# Searching among crystals of space group I-4m2 for a crystal with a set bulk modulus

Goal: one of 13 crystals of space group I-4m2 with a bulk modulus of 172.2 GPa, within 5.0 GPa. Candidates are calculated singly with PET-OMat-S in UPET.

I list below the known volume per atom of the candidates, as obtained in earlier calculations.

| candidate | volume per atom (Å³) |
|---|---|
| Be4CdSe3S2 | 18.2 |
| Hg5Te2S3 | 30.7 |
| Cd3SeS2 | 27.4 |
| Ni3Pt3Si2Ge | 14.7 |
| Al2In3P5 | 24.0 |
| TaAl2Ni | 14.7 |
| Al2InAs2N | 19.7 |
| HfGeO4 | 12.6 |
| Zn5Te2S3 | 23.7 |
| Cd5Te2S3 | 29.9 |
| LaEuVPO8 | 14.6 |
| FePdB2 | 9.3 |
| Si2BiSbO8 | 12.2 |

In earlier results for crystals of space group I-4m2, the bulk modulus mostly went down when the volume per atom went up. This guides the search.

1. I start with Al2InAs2N, which gives 80.2 GPa.
2. Below the target. A crystal with a smaller volume per atom comes next, FePdB2 with 9.3 Å³, giving 217.6 GPa.
3. A linear estimate from the last two results gives a volume per atom of roughly 12.7 Å³. The closest remaining candidate is HfGeO4 (12.6 Å³), which yields 173.8 GPa.

This is the crystal I was looking for, so the search ends here.